A sequence of runs with PET-OMat-S in UPET is carried out to identify the biaxial strain in the (001) plane at which the volume per atom of CdS (zinc blende) equals 26.00 Å³ within 0.03 Å³. The settings considered here are restricted to -3, -2, -1 and 0 %.

An initial run is made at −3 % and results in 25.61 Å³. It is known that stretching a crystal usually gives it more volume. With the current value too low, the calculation was therefore repeated at −1 %, which yielded 25.98 Å³. This lies within the tolerance, and the search was concluded after two runs.